Among crystals of space group P-3m1, one with the right volume per atom

One by one, 12 crystals of space group P-3m1 can be calculated with PET-OMat-S in UPET 0.3.1. The question is which of them has a volume per atom of 12.88 Å³, within 0.90 Å³.

For each candidate, the table below gives its mean atomic mass, which is known beforehand.

| candidate | mean atomic mass (u) |
|---|---|
| Ti3MoSi2 | 49 |
| Rb2PtSi2 | 84 |
| In4Au3Sn2 | 143 |
| WMo5N6 | 62 |
| Hf3Ta3Al6C10 | 62 |
| GeSn2Se3 | 91 |
| KEuNi2As2 | 76 |
| Ti2NbVCr2N6 | 36 |
| CdPb2Te3 | 152 |
| CoNi2Si6 | 38 |
| TaRu9W2 | 122 |
| Co3B | 47 |

Within crystals of space group P-3m1, earlier results link a higher mean atomic mass to a larger volume per atom in most cases. That link steers the choice.

First up is CdPb2Te3, which gives 33.18 Å³.

The result is too high. Aiming lower, we pick a candidate with a lower mean atomic mass, namely KEuNi2As2 with 76 u, and obtain 22.24 Å³.

That is too high, so the next candidate should have a lower mean atomic mass: CoNi2Si6, at 38 u. It gives 13.05 Å³.

That is close enough to the target to end the search, after three runs, with this crystal.